Locating the biaxial strain in the (0001) plane at which Ga3InSe2S2 (P3m1) reaches a target density

The aim is to find the biaxial strain in the (0001) plane that brings the density of Ga3InSe2S2 (P3m1) to 4.590 g/cm³, within 0.010 g/cm³. We answer this with PBE+D3(BJ) in GPAW. The available settings are limited to 0, +1.2, +2.4 and +3.6 %.

A first run at +2.4 % gives a value of 4.520 g/cm³.
We know that stretching a crystal usually lowers its density. As the present value is too low, the search continues with 0 % and obtains 4.669 g/cm³.
The last two runs define a straight line that meets the target at about +1.3 %. We therefore calculate at +1.2 %, the nearest option, which gives 4.593 g/cm³.
This value is within the tolerance, which ends the search.